Looking for the share of Ti replaced by Hf that gives Ti3VO8 (Cm) a lattice parameter b of 3.7599 Å (within 0.0090 Å). Using PBE in VASP. We can compute at 0, 33.3, 66.7 and 100 % and at no other settings.

Run 1, at 100 %, gives 3.9395 Å.

The value from the first run was too high. That run was already at an end of the available settings. So the search moves to the one side left. Next is 66.7 %, with 3.8865 Å.

Closer, still short. Further to 33.3 %. Result: 3.8251 Å.

Good direction. Not enough. Tried 0 %: 3.7572 Å.

This meets the target of 3.7599 Å. Done after four runs.